This study identifies, by calculation, the biaxial strain in the (001) plane required for the mean nearest-neighbour distance of V2Al (P4_2/mnm) to equal 2.462 Å within 0.001 Å. All runs use r2SCAN as implemented in the unnamed plane-wave code. No settings other than -3.6, -2.4, -1.2 and 0 % were included in the calculations.

A first run is performed at 0 % and gives 2.467 Å. The present value is too high. Because stretching a crystal usually moves its atoms apart, the appropriate next setting is -1.2 %, and this yields 2.462 Å. As this matches 2.462 Å within the tolerance, the procedure is complete after two runs.